The task is to find the biaxial strain in the (0001) plane at which the in-plane stress of Nb2BiSbS4 (P-3m1) reaches 1.8 GPa, within 0.2 GPa. We answer this with PBE calculations in VASP. Calculations are limited to this set: -1, -0.5, +0.5 and +1 %.

The first setting is -1 %, which gives -2.1 GPa. We know that more stretching needs more tensile stress. With the current value too low, that points towards -0.5 %, and the run there gives -1.0 GPa. Drawing a straight line through the last two results, the target lies near +0.77 %. The nearest available setting, +1 %, gives 1.9 GPa. That is close enough to 1.8 GPa, and the search ends after three runs.